# Finding the biaxial strain in the (001) plane that gives CdCu2SnO4 (C2/m) a chosen mean nearest-neighbour distance

For CdCu2SnO4 (C2/m), we look for the biaxial strain in the (001) plane at which the mean nearest-neighbour distance comes to 1.934 Å, within 0.001 Å. Each run is a calculation with PBE+U+D3(BJ) in SIESTA. Calculations are available only at the following settings: -1.5, -0.75, 0, +0.75 and +1.5 %.

The first run, at 0 %, gives 1.945 Å. The value so far is too high. Since stretching a crystal usually moves its atoms apart, the next setting should lie on the side this indicates, so we try -1.5 %. It gives 1.934 Å. The search therefore ends after two runs, since the result is within the tolerance.